A target effective electron mass among crystals that contain oxygen

The search covers 10 crystals that contain oxygen. For each candidate, the unnamed code calculates the effective electron mass with r2SCAN. The target is 0.26 mₑ, with a tolerance of 0.03 mₑ. The crystal structures were relaxed beforehand with r2SCAN+rVV10.

The following table lists the minimum direct gap of each candidate. These values come from earlier calculations.

| candidate | structure | minimum direct gap (eV) |
|---|---|---|
| MgZnSn2O4 | P4mm | 1.75 |
| W3MoO8 | P-6m2 | 1.37 |
| GeSn3O4 | P4mm | 1.83 |
| CaZnSn2O4 | P4mm | 2.04 |
| ZnCdSn2O4 | P4mm | 1.37 |
| MgSn3O4 | P4mm | 2.00 |
| PbO | P6_3mc | 2.28 |
| ZnMoO4 | C2/c | 3.20 |
| Ge3Sn5O8 | Imm2 | 0.70 |
| MoO3 | P2_1/m | 3.20 |

Among crystals that contain oxygen, a larger minimum direct gap mostly goes with a larger effective electron mass. The search uses this to choose the next candidate. The search begins with MgSn3O4, which gives an effective electron mass of 0.47 mₑ. The target is lower than this result. The next choice is GeSn3O4, whose minimum direct gap is smaller, at 1.83 eV. It gives 0.26 mₑ. This is the crystal the search was looking for. It was found after two runs.